Finding the pressure that gives TiMoTe2Se2 (Pm) a target lattice parameter b

This search looks for the pressure that brings the lattice parameter b of TiMoTe2Se2 (Pm) to 3.435 Å, to within 0.001 Å, using LDA calculations in CP2K. Only the settings 0, 0.5, 1 and 1.5 GPa are supported for runs.

At 0 GPa, the first run yields 3.458 Å. The result is too high, and because pressure usually shortens the lattice parameters, the search moves to 0.5 GPa. This run gives 3.451 Å. From the last two runs, a linear estimate places the target at about 1.64 GPa. At 1.5 GPa, the nearest setting available, the result is 3.435 Å. The target of 3.435 Å is met within the tolerance after three runs.